# Matching a desired formation energy within a set of crystals of space group Imm2

Which of 12 crystals of space group Imm2 has a formation energy of -1.2131 eV/atom, within 0.0700 eV/atom? To find out, we calculate the formation energy of one candidate after another with PBEsol in the unnamed plane-wave code. For each candidate, the mean nearest-neighbour distance is already known from previous calculations. The values are:

| candidate | mean nearest-neighbour distance (Å) |
|---|---|
| Sr2Ca2As2O | 2.627 |
| Ta2NbMnO8 | 1.985 |
| Ga3As2P | 2.388 |
| PdPtW | 2.709 |
| Hf2Ti2VN5 | 2.130 |
| AlGa2N3 | 1.909 |
| MgZn4O5 | 1.967 |
| EuAlPtGe2 | 2.586 |
| In3Sb2P | 2.643 |
| MgHg2S3 | 2.479 |
| Al5CoPd3 | 2.492 |
| KYNiO3 | 2.021 |

Since earlier results for crystals of space group Imm2 show that a larger mean nearest-neighbour distance mostly goes with a higher formation energy, the mean nearest-neighbour distance serves as a guide in this search.

We start with Ga3As2P, which gives -0.3425 eV/atom.

To bring the value down, we go to a smaller mean nearest-neighbour distance. The candidate Ta2NbMnO8, at 1.985 Å, gives -2.5509 eV/atom.

That is below the target, so we choose Hf2Ti2VN5, whose mean nearest-neighbour distance of 2.130 Å is larger. It gives -1.7085 eV/atom.

According to the search rule and the results of the three runs made so far, the wanted mean nearest-neighbour distance lies between 2.130 Å and 2.388 Å. None of the crystals not yet tried lies in that range. The search therefore ends without a match, the closest result being that of Hf2Ti2VN5 at -1.7085 eV/atom.